Which of the crystals of space group Fm-3m that contain oxygen has the lattice thermal conductivity at 300 K we need

Out of 9 crystals of space group Fm-3m that contain oxygen, we want the one with a lattice thermal conductivity at 300 K of 3.04 W/(m K) within 0.10 W/(m K). The lattice thermal conductivity at 300 K comes from PET-OMAD-S calculations in UPET, done candidate by candidate. Before starting, it helps to have the transverse speed of sound of each candidate at hand. These values come from earlier calculations:

| candidate | transverse speed of sound (km/s) |
|---|---|
| Sr6HfO8 | 3.328 |
| Ba2ZnTeO6 | 3.034 |
| Sr6ZrO8 | 3.371 |
| Ba2ZnWO6 | 2.743 |
| Sr6TiO8 | 3.695 |
| Ba2TiSnO6 | 3.836 |
| Ba2HfTiO6 | 3.739 |
| Sr6SnO8 | 3.213 |
| Ba2ZrTiO6 | 3.976 |

Among crystals of space group Fm-3m that contain oxygen, a higher transverse speed of sound mostly goes with a higher lattice thermal conductivity at 300 K, according to earlier results. This tells us where to look first.

First up is Sr6TiO8, with a result of 3.86 W/(m K). The result is above the target. We move to a lower transverse speed of sound and pick Sr6ZrO8 (3.371 km/s), which gives 4.38 W/(m K). The value for Sr6ZrO8 moved the wrong way, which shows that the transverse speed of sound is not the whole story. We keep going. To bring the value down we choose a lower transverse speed of sound: Ba2ZnTeO6 has 3.034 km/s and gives 3.05 W/(m K). The result lies within the tolerance, so this crystal is the one we wanted.